One candidate at a time, the minimum direct gap is calculated with G0W0@PBE in VASP until one of 11 crystals of space group Fm-3m that contain chlorine gives 4.494 eV within 0.100 eV. The structures used here were first relaxed with r2SCAN. The table gives the known mean atomic mass of each candidate.

| candidate | mean atomic mass (u) |
|---|---|
| Rb2TiCl6 | 47.9 |
| Cs2LiYCl6 | 57.4 |
| Cs2PbCl6 | 76.2 |
| Rb2PbCl6 | 65.6 |
| K2NaAsCl6 | 38.9 |
| Cs2PtCl6 | 74.8 |
| Cs2TiCl6 | 58.5 |
| Cs2SnCl6 | 66.4 |
| Rb2SnCl6 | 55.8 |
| Cs2ZrCl6 | 63.3 |
| Cs2TeCl6 | 67.3 |

Among crystals of space group Fm-3m that contain chlorine, those with a higher mean atomic mass have mostly had a smaller minimum direct gap in earlier results. The choice follows this trend.

For Cs2LiYCl6, calculated first, the result is 7.753 eV.

Since the value is above the target, Cs2PbCl6 follows, with its higher mean atomic mass of 76.2 u. It gives 3.079 eV.

A straight line through the last two results puts the target at a mean atomic mass of about 70.5 u. Nearest among those left: Cs2TeCl6 (67.3 u), giving 4.532 eV.

This crystal is the one sought. Search complete.